# The volume per atom of AlAs (wurtzite) as a function of biaxial strain in the (10-10) plane: locating a target value

At what biaxial strain in the (10-10) plane does the volume per atom of AlAs (wurtzite) reach 23.24 Å³, to within 0.05 Å³? We answer this with PBE calculations in Quantum ESPRESSO 7.5. Calculations are available only at -3, -2, -1 and 0 %, so the answer has to be one of these settings.

A first calculation at -2 % yields 22.92 Å³. Because stretching a crystal usually gives it more volume and the current value is too low, the search moves to -1 %. The result there is 23.24 Å³. That is close enough to 23.24 Å³, and the search stops after two runs.